**Search among crystals of space group P3m1 for a given density**

Search among 8 crystals of space group P3m1 for a density of 5.33 g/cm³, tolerance 0.10 g/cm³. Each candidate run separately with PBE+D3(BJ) in the unnamed plane-wave code.

Candidates and their mean atomic mass, known in advance:

| candidate | mean atomic mass (u) |
|---|---|
| Zn3In2S6 | 56.2 |
| Cd2AsI | 106.7 |
| Ta3VSe8 | 102.1 |
| TaSnSeS3 | 79.1 |
| Ta3VTe8 | 134.5 |
| Ta3VS8 | 70.9 |
| Ga8Se5S3 | 65.6 |
| Ga2In2TeSe3 | 91.7 |

For crystals of space group P3m1, a higher mean atomic mass mostly goes with a higher density. That is from earlier results. We use it to pick the next candidate.

Started with Ta3VSe8. Got 8.28 g/cm³.

The value is too high. With a lower mean atomic mass of 56.2 u, Zn3In2S6 is next and gives 4.37 g/cm³.

Linear estimate for mean atomic mass: 67.5 u. Ga8Se5S3 is closest among those left, with 65.6 u. Value 4.67 g/cm³.

From the last two results, a straight line points to a mean atomic mass of about 86.3 u. Ran Ga2In2TeSe3 (91.7 u): 5.40 g/cm³.

This is the crystal we were looking for. The search ends.